### Tuning the lattice parameter c of Hf (hcp) by pressure

This search determines the pressure that brings the lattice parameter c of Hf (hcp) to 4.96 Å, within 0.01 Å. Calculations use PBEsol and are performed in the unnamed plane-wave code. Runs are available only at the following settings: 0, 1, 2 and 4 GPa.

The first run is made at 1 GPa and gives 4.99 Å. Because pressure usually shortens the lattice parameters, and the value obtained so far is too high, the search moves to 2 GPa. This run gives 4.98 Å. From a linear estimate the target lies at about 4.0 GPa. At 4 GPa, the nearest available setting, the value is 4.95 Å. The search is terminated: the tolerance is satisfied after three runs.